The aim is to find which of 8 crystals of space group P-43m has an effective hole mass of 0.43 mₑ, within 0.07 mₑ. The effective hole mass is calculated with LAK in VASP 6.6.1, one candidate at a time. The following table summarizes the band gap of the candidates, as obtained in earlier calculations.

| candidate | band gap (eV) |
|---|---|
| Sc3AlN4 | 2.998 |
| Li3VS4 | 2.323 |
| GeC7 | 2.955 |
| Al4As3P | 2.098 |
| SnC7 | 1.830 |
| Ga3InP4 | 1.873 |
| Al4SbAs3 | 1.423 |
| Al4Sb3As | 1.225 |

For crystals of space group P-43m, earlier results show a general trend: where the band gap is larger, the effective hole mass is mostly larger. This trend guides the choice.

For the first candidate, Li3VS4, the calculated effective hole mass is 1.88 mₑ.

Because the last result is too high, the search moves to a crystal with a smaller band gap, namely Al4Sb3As (1.225 eV). The result is 0.21 mₑ.

A straight line fitted to the previous two results reaches the target at a band gap of about 1.370 eV. Of those not yet calculated, Al4SbAs3 (1.423 eV) comes nearest and yields 0.25 mₑ.

Drawing a straight line through the two most recent results points to a band gap near 2.314 eV. Among the crystals left, Al4As3P, at 2.098 eV, is nearest, and its result is 0.31 mₑ.

The search ended without a match. Judging from the results so far and the rule that guided the search, the sought crystal should have a band gap between 2.098 eV and 2.323 eV, but none of the untried candidates falls in that range. The closest result, 0.31 mₑ, belonged to Al4As3P.